Finding the pressure at which SrSc2NbO6 (R32) reaches a target mean nearest-neighbour distance

The question addressed is which pressure gives SrSc2NbO6 (R32) a mean nearest-neighbour distance of 2.0215 Å to within 0.0005 Å. The answer comes from a series of PET-OMat-S calculations in UPET. Calculations are limited to a fixed set of settings, namely 0, 1.5, 3, 4.5 and 6 GPa.

A first calculation at 0 GPa yields 2.0292 Å. The value obtained so far is too high. Because pressure usually brings the atoms closer together, the search moves to 1.5 GPa, which gives 2.0266 Å. A straight line through the last two runs reaches the target at about 4.4 GPa. The nearest available setting is 4.5 GPa, which gives 2.0213 Å. This meets the target within the allowed tolerance, and the search ends with three runs in total.